We search 9 films with (010) faces for a net spin moment per atom of 1.252 μB within 0.040 μB. The net spin moment per atom of each candidate is calculated separately with PBE in Quantum ESPRESSO 7.5. Previous calculations give the density of states near the Fermi level of all candidates. They are shown in the following table.

<table>
<tr><th>candidate</th><th>crystal structure</th><th>film</th><th>DOS within 0.2 eV of the Fermi level (states/eV per atom)</th></tr>
<tr><td>TiRuO4(010)</td><td>Cmmm</td><td>10.0 Å</td><td>0.463</td></tr>
<tr><td>TaVO4(010)</td><td>Cmmm</td><td>10.1 Å</td><td>0.544</td></tr>
<tr><td>Ti2Fe3Co5(010)</td><td>–</td><td>10 Å, Ti at the surface</td><td>0.981</td></tr>
<tr><td>AlCo(010)</td><td>C2/m</td><td>3.9 Å</td><td>0.996</td></tr>
<tr><td>Ti2CrN3(010)</td><td>Immm</td><td>6.3 Å</td><td>0.366</td></tr>
<tr><td>Co3NiCu(010)</td><td>Imm2</td><td>3.5 Å</td><td>1.359</td></tr>
<tr><td>Co3Te4Se2(010)</td><td>–</td><td>9 Å, Se at the surface</td><td>0.736</td></tr>
<tr><td>VBiN2F2(010)</td><td>Cmmm</td><td>15.1 Å</td><td>0.554</td></tr>
<tr><td>Fe3Se4(010)</td><td>C2/m</td><td>6.8 Å</td><td>0.729</td></tr>
</table>

Earlier results are available for films with (010) faces. They show that the net spin moment per atom mostly rises with the density of states near the Fermi level, so a higher density of states near the Fermi level points to a larger net spin moment per atom. This guides the selection.

The first calculation, for TiRuO4(010), gives 0.257 μB.

This result is too low, so the next candidate should have a higher density of states near the Fermi level. It is AlCo(010), with a density of states near the Fermi level of 0.996 states/eV per atom, and gives 0.576 μB.

The value lies below the target. The next choice is Co3NiCu(010), with a higher density of states near the Fermi level of 1.359 states/eV per atom. It gives 1.250 μB.

This crystal meets the target within the tolerance. The search is complete.